**Searching crystals of space group R3 for a given formation energy**

Which of 12 crystals of space group R3 has a formation energy of -0.5690 eV/atom, within 0.1000 eV/atom? To answer this, the candidates are calculated one at a time with vdW-DF-C09 in SIESTA.

Earlier calculations give the volume per atom for every candidate. They are listed below.

| candidate | volume per atom (Å³) |
|---|---|
| Na2TaNbO6 | 11.897 |
| LaLuAl2O6 | 10.543 |
| ScAlIn2O6 | 11.494 |
| Hf3Ge3N8 | 13.322 |
| Ti4Si3Ge | 15.327 |
| V2AgHO6 | 10.535 |
| Ir4Si3Ge | 13.741 |
| KV2HO6 | 12.292 |
| Ge3Sn3N8 | 13.063 |
| Li2TaNbO6 | 10.577 |
| Li2TaSbO6 | 10.603 |
| Zn2HgO3 | 13.467 |

Among crystals of space group R3, the volume per atom and the formation energy mostly rise together. So a larger volume per atom points to a higher formation energy. This guides the next choice.

The search begins with Zn2HgO3, which gives -1.1818 eV/atom. The result is too low. The next candidate is Ir4Si3Ge, with a larger volume per atom of 13.741 Å³. It gives -0.4844 eV/atom. This is the crystal that was looked for. The search ends here.